# Selection of crystals of space group Pmm2 that contain sulfur by formation energy

This search looked among 12 crystals of space group Pmm2 that contain sulfur for one with a formation energy of -0.8522 eV/atom, within 0.0600 eV/atom. Candidates were calculated one after another using MACE-MPA-0 in MACE.

For each candidate, the mean nearest-neighbour distance from earlier calculations is given here.

```
candidate	mean nearest-neighbour distance (Å)
MgZn3S4	2.37
K2TaNbS6	2.53
Ba2Ti2SO5	2.11
CsAlTeS	2.67
Hf3TiS8	2.44
Ta2S5	2.35
Ca2Zn2S3O	2.43
ScCuSO	2.12
KInSO	2.35
SnPbSeS	2.90
RbYSO	2.46
LaNbPb2S3O3	2.33
```

For crystals of space group Pmm2 that contain sulfur, earlier results indicated that the formation energy is mostly higher where the mean nearest-neighbour distance is larger. This was used to pick candidates. First, Ba2Ti2SO5 was calculated, giving -2.8250 eV/atom. The value fell short of the target, so the search moved to a larger mean nearest-neighbour distance, taking CsAlTeS (2.67 Å). It gave -0.8295 eV/atom. This crystal met the target of -0.8522 eV/atom and was therefore the one sought.